### Selecting one of the crystals that contain tellurium by its elastic constant C13

The search looks among 12 crystals that contain tellurium for one with an elastic constant C13 of 45.8 GPa, within 1.0 GPa. Each candidate is calculated in turn with SevenNet-l3i5 in SevenNet 0.13.0. The following table shows the volume per atom for each candidate, taken from earlier calculations.

```
candidate    structure  volume per atom (Å³)
Ca5Te4O         I4/mmm                  29.8
SrMnTeO6          P312                  14.0
AlGaCdTe4          I-4                  33.9
LiSbTeSe          P3m1                  26.2
InAgTeS            R3m                  24.0
AgBiTeO         P4/nmm                  21.8
Cd6TeSe2S3        P3m1                  29.0
NiMo6Te8           R-3                  23.3
Cd4Hg2TeSe5       P3m1                  31.3
ZnPbTe2           R-3m                  29.4
ZnHgTeSe           R3m                  30.0
Mn4Hg2TeSe5       P3m1                  28.5
```

Earlier results for crystals that contain tellurium show that those with a larger volume per atom mostly have a lower elastic constant C13. This trend guided the choice of candidates.

First, LiSbTeSe is tried. It gives an elastic constant C13 of 14.3 GPa.

This lies below the target. A smaller volume per atom is needed. SrMnTeO6 has 14.0 Å³ and gives 45.7 GPa.

This is the crystal that was looked for. No further crystals were checked.